The target is an elastic constant C13 of 39.73 GPa, within 3.00 GPa. There are 16 crystals that contain zinc to choose from. Candidates are calculated one by one, using MACE-MPA-0 in MACE. We start from known values. Earlier calculations give the formation energy of all candidates, listed here.

```
candidate            formation energy (eV/atom)
ZnBeS2 (P-6m2)                           -0.635
SrZnAl2As (P3m1)                         -0.301
MgZn8CdO10 (P3m1)                        -1.635
ZnPb2Se3 (I4/mmm)                        -0.463
Cs2Zn3TeN2 (P6/mmm)                      -0.166
SrZn2SbAs (P3m1)                         -0.556
SrZnS2 (R-3m)                            -1.210
Zn2Cd4Se5S (P3m1)                        -0.650
ZnSnO3 (R32)                             -1.661
MgZnO2 (R3m)                             -2.162
CaZnO2 (P-6m2)                           -2.170
MgZn5S6 (R3)                             -0.910
ZnSnCl6 (R-3)                            -1.020
Zn5CdSe3S3 (P3m1)                        -0.726
Th2Zn17 (R-3m)                           -0.225
MgZn5O6 (R3)                             -1.773
```

Earlier results for crystals that contain zinc show a trend. Those with a higher formation energy mostly have a lower elastic constant C13. This guides the choice.

1. The search begins with CaZnO2. The elastic constant C13 is 62.46 GPa.
2. The result is above the target. A crystal with a higher formation energy is needed. ZnSnO3 has a formation energy of -1.661 eV/atom, and it gives 101.10 GPa.
3. ZnSnO3 shows the limits of the guide. Its result is further from the target. The formation energy does not explain everything. The search goes on. With the last result too high, SrZnAl2As is chosen next for its higher formation energy of -0.301 eV/atom. Its calculation gives 29.74 GPa.
4. A linear estimate points to a formation energy of roughly -0.491 eV/atom. Of the remaining crystals, ZnPb2Se3 is closest, with -0.463 eV/atom. The calculation gives 0.96 GPa.
5. This step went the wrong way. ZnPb2Se3 was chosen for its formation energy, but the result moved away. The formation energy alone does not decide. The search continues. As the last result is too low, we pick SrZnS2, whose formation energy of -1.210 eV/atom is lower, and find 40.97 GPa.

This crystal meets the target of 39.73 GPa. The search is complete.